# Search among crystals that contain hafnium for a chosen Young's modulus

PET-MAD-S 1.6 calculations in UPET are used to find, among 11 crystals that contain hafnium, one with a Young's modulus of 377.3 GPa. A result within 10.0 GPa counts as a match. Candidates are calculated one by one. Earlier calculations give the volume per atom of each candidate. They are listed below.

<table>
<tr><th>candidate</th><th>volume per atom (Å³)</th></tr>
<tr><td>YZrHf2 (P-6m2)</td><td>24.64</td></tr>
<tr><td>Hf2Nb2VC5 (R3m)</td><td>11.27</td></tr>
<tr><td>SrHfO3 (cubic perovskite)</td><td>13.94</td></tr>
<tr><td>HfTeF2 (P4/mmm)</td><td>23.97</td></tr>
<tr><td>HfTi2CN2 (Immm)</td><td>10.53</td></tr>
<tr><td>ZrHfN2 (P6_3/mmc)</td><td>11.93</td></tr>
<tr><td>Y2Hf3PC4 (R3m)</td><td>14.99</td></tr>
<tr><td>Zr3Hf3C4N2 (P321)</td><td>12.46</td></tr>
<tr><td>Hf2Mo3C5 (R-3m)</td><td>11.06</td></tr>
<tr><td>ZrHf5CN5 (Cm)</td><td>11.88</td></tr>
<tr><td>HfNb2V2N5 (R3m)</td><td>10.18</td></tr>
</table>

The choice is guided by earlier results for crystals that contain hafnium. In these, a larger volume per atom mostly comes with a lower Young's modulus.

1. The search starts with ZrHf5CN5. The result is 353.5 GPa.
2. Too low. Hf2Mo3C5 is chosen next for its smaller volume per atom of 11.06 Å³. The result is 374.0 GPa.

The target is met by Hf2Mo3C5, whose value is 374.0 GPa.